Finding the strain along [010] under uniaxial stress at which Si7Ge3 (Cm) reaches a target volume per atom

The goal is a volume per atom of 20.52 Å³ for Si7Ge3 (Cm), within 0.01 Å³, by adjusting the strain along [010] under uniaxial stress. The runs below were done with Tersoff in LAMMPS 22 Jul 2025. Of all the settings one might want, only -2.4, -1.6, -0.8 and 0 % can actually be computed.

At -0.8 % the result is 20.68 Å³.

Here it helps to recall that stretching a crystal usually gives it more volume. The value is currently too high, so the next run uses -1.6 % and gives 20.60 Å³.

Fitting a straight line to the last two runs gives roughly -2.40 %. Taking the nearest available setting, -2.4 %, the result is 20.52 Å³.

That falls within the tolerance around the target, which ends the search.